For W4Se3S5 (P3m1), the biaxial strain in the (0001) plane is changed until the minimum direct gap is 1.03 eV, within 0.01 eV. All runs are done with LDA in PySCF 2.15.1. Relaxation of the structures was done earlier, with PBE+D3(BJ). Only the values -1.5, -1, -0.5 and 0 % can be sampled in the calculations.

The search begins at 0 %, which gives 0.95 eV. Run one used the outermost setting, and the value came out too low. The remaining settings are all on one side. The search moved to -1 %. This run gave 1.12 eV. A straight line through the last two runs reaches the target at about -0.47 %. The nearest available setting is -0.5 %, which gives 1.03 eV. This value is close enough to the target. The search is complete after three runs.